At which biaxial strain in the (111) plane does the minimum direct gap of AlSb (zinc blende) reach 1.665 eV, within 0.030 eV? HSE06@PBE calculations in GPAW 26.7.0 are used to find out. The geometries come from a prior relaxation with PBEsol. Runs are available only at -1.2, 0, +1.2 and +2.4 %.

Run 1 at 0 %: 2.199 eV.

Above target. A second point at +2.4 % is needed to see the direction and gives 1.674 eV.

This is within the tolerance, and the search ends.